Problem: which of 13 crystals of space group Imm2 has a band gap of 0.930 eV, within 0.200 eV? I calculate the band gap with GLLB-SC in GPAW 26.7.0, one candidate at a time. The structures used here had already been relaxed with PBE.

Below is the mean atomic mass of every candidate, known before the search.

```
candidate   mean atomic mass (u)
Mg3Se2S                       44
CaHfAl2O6                     37
Si3Ge3N8                      30
AlGa4P5                       46
BaSrTi2O6                     42
Na2Bi2SO3                     68
ZnCd2TeS2                     80
HfGeSn2O8                     51
Al3Ga2As5                     60
ZnCd2TeSe2                    96
AlGa2SbAs2                    73
MgCd2Se2S                     73
GaIn2AsP2                     73
```

In earlier results for crystals of space group Imm2, the band gap is mostly smaller when the mean atomic mass is higher. This tells me which candidate to try.

I start with CaHfAl2O6, whose band gap comes out as 7.113 eV.

Too high. I move to a higher mean atomic mass and choose ZnCd2TeSe2 (96 u), which gives 1.054 eV.

The result is within the tolerance, so this is the crystal I wanted.